**Search over strain along [111] under uniaxial stress for a target density of InAs (zinc blende)**

Task: find the strain along [111] under uniaxial stress at which InAs (zinc blende) has a density of 5.488 g/cm³ ± 0.004 g/cm³, using PET-OMat-S+D3(BJ) in UPET 0.3.1. Runs can be done only at -1.5, -0.75, 0, +0.75 and +1.5 %.

Starting point: -1.5 %, giving 5.553 g/cm³. The current result is too high. Because stretching a crystal usually lowers its density, the step goes to 0 %. It gives 5.508 g/cm³. A straight line through the last two results points to roughly +0.67 %. We take +0.75 %, the nearest setting available, and get 5.487 g/cm³. The result is close enough to 5.488 g/cm³, and the search ends here.

Table of the runs described above, in the order made:

| strain (%) | density (g/cm³) |
|---|---|
| -1.5 | 5.553 |
| 0 | 5.508 |
| 0.75 | 5.487 |